### Biaxial strain in the (001) plane required for a given volume per atom of Cd2SeS (P-4m2)

Target: a volume per atom of 28.19 Å³ for Cd2SeS (P-4m2), within 0.05 Å³. Variable: biaxial strain in the (001) plane. Method: PET-OMat-S in UPET 0.3.1. For this search, runs are limited to -3, -1.5, 0, +1.5 and +3 %.

Run 1 is made at -3 %. Result: 27.38 Å³. -1.5 % is chosen next because the value so far is too low and stretching a crystal usually gives it more volume. It gives 27.70 Å³. By a linear estimate through the last two points, the target lies at about +0.8 %. The next run uses +1.5 % and yields 28.21 Å³. This is within the tolerance of the target, and the search stops after three runs.

For reference, the runs described above are listed below in order of execution.

| strain (%) | volume per atom (Å³) |
|---|---|
| -3 | 27.38 |
| -1.5 | 27.70 |
| 1.5 | 28.21 |